## Finding the pressure that gives ScInO3 (C2/m) a target lattice parameter b

At which pressure does the lattice parameter b of ScInO3 (C2/m) reach 3.1965 Å, within 0.0030 Å? We answer this with PBEsol calculations in VASP 6.6.1. We can only run the calculation at the following settings: 0, 2.5, 5 and 10 GPa.

We begin with 5 GPa, which gives 3.1833 Å.

The value so far is too low. Since pressure usually shortens the lattice parameters, the next run uses 2.5 GPa, which gives 3.1975 Å.

That is within the tolerance, and the search ends here.

Interpolated between the runs, exactly 3.1965 Å corresponds to about 2.68 GPa.